### Crystals of space group P-4m2 that contain phosphorus and their lattice parameters a: finding a match

We have 9 crystals of space group P-4m2 that contain phosphorus and want one whose lattice parameter a is 4.0672 Å, plus or minus 0.0200 Å. One candidate at a time, we calculate it with LDA in CP2K 2026.2. We start with the mean atomic mass, which is known for all of them.

| candidate | mean atomic mass (u) |
|---|---|
| Ga2SbP | 73.05 |
| Al2PN | 24.74 |
| GaBP2 | 35.62 |
| AlIn3P4 | 61.92 |
| AlSbP2 | 52.67 |
| AlGa3P4 | 45.01 |
| Ga2PN | 46.11 |
| Al6AsP5 | 32.64 |
| GaInAsP | 72.61 |

Earlier results for crystals of space group P-4m2 that contain phosphorus show that those with a higher mean atomic mass mostly have a larger lattice parameter a. That gives us a way to choose the next candidate.

For the first run we take AlGa3P4 and get 3.8271 Å. The value is below the target, so we move to AlIn3P4, with its higher mean atomic mass of 61.92 u. It gives 4.0559 Å. That meets the target of 4.0672 Å within the tolerance, so this crystal is the answer. The search took two runs.